**Finding the biaxial strain in the (0001) plane that gives AlGaIn2O6 (P-6m2) a chosen density**

The aim here is to find the biaxial strain in the (0001) plane at which AlGaIn2O6 (P-6m2) has a density of 6.090 g/cm³, within 0.005 g/cm³. The density was calculated with PBEsol in CP2K. The setting can take only the values -0.5, 0, +0.5 and +1 %, and no other values were available for the calculations.

The search begins at 0 %, with a result of 6.119 g/cm³. At this point the value is too high. It is known that stretching a crystal usually lowers its density. Following this, we chose +1 %, which gives 6.055 g/cm³. The linear estimate based on the last two runs is about +0.45 %. At +0.5 %, the nearest setting available, the result is 6.087 g/cm³. This is within the tolerance, so the search is complete.